For Ta (bcc) we search for the pressure that gives a mean nearest-neighbour distance of 2.80 Å within 0.01 Å. Each run is an r2SCAN calculation in GPAW. Runs are possible only at 0, 4, 8, 12 and 16 GPa.

A first calculation at 4 GPa yields 2.85 Å. The current result is too high. It helps to recall that pressure usually brings the atoms closer together. Following that, we moved to 8 GPa, with a result of 2.83 Å. The last step went the right way but not far enough, so we go further, to 16 GPa. It gives 2.80 Å. This is close enough to the target of 2.80 Å, and the search stops after three runs.